PBE calculations in VASP are used to find the biaxial strain in the (001) plane at which the Fermi velocity of Pd2Si (antifluorite) equals 5.861 ×10⁵ m/s to within 0.060 ×10⁵ m/s. Runs are available at 0, +0.5, +1 and +1.5 % and at no other settings.

Starting at 0 %, we get a result of 5.446 ×10⁵ m/s. With the starting setting at the edge of what is available and its result below the target, the search can only proceed in one direction. It moves to +0.5 %, where the calculation returns 5.852 ×10⁵ m/s. That is within the tolerance, and the search stops here, after two runs in total.